The aim of this numerical experiment is to find, among 11 crystals that contain silicon, one whose band gap is 6.013 eV within 0.200 eV. The band gap is calculated with HSEsol in the unnamed code, one candidate at a time. The structures used here were not relaxed in the present calculations but had previously been relaxed with PBEsol. Already available for every candidate is the mean atomic mass, listed in the following table.

```
candidate      structure  mean atomic mass (u)
TiSiC2               R3m                    25
Ru2SiGe             P2_1                    76
Hf4SiGeSn2O16      P-4m2                    55
Si3As4              P31c                    55
Si2CO6              C222                    18
SiGe2SnO8           Cmm2                    35
TiSiN2O               Cc                    24
TiSi2O6             C222                    22
HfSiO4              C2/m                    45
SnSiO4                P2                    35
Si3Ge                R3m                    39
```

Among crystals that contain silicon, a higher mean atomic mass has in earlier results mostly gone together with a smaller band gap. The search uses this to decide which candidate to try.

1. We begin with TiSiN2O, and the calculation gives 3.769 eV.
2. This is too low, so the next candidate should have a lower mean atomic mass. We choose Si2CO6, whose mean atomic mass is 18 u, and obtain 7.774 eV.
3. From the last two results on a straight line, the target lies at about 21 u in mean atomic mass. The run on TiSi2O6 (22 u) gives 6.020 eV.

The crystal therefore matches the target within the tolerance and is the one the search was looking for.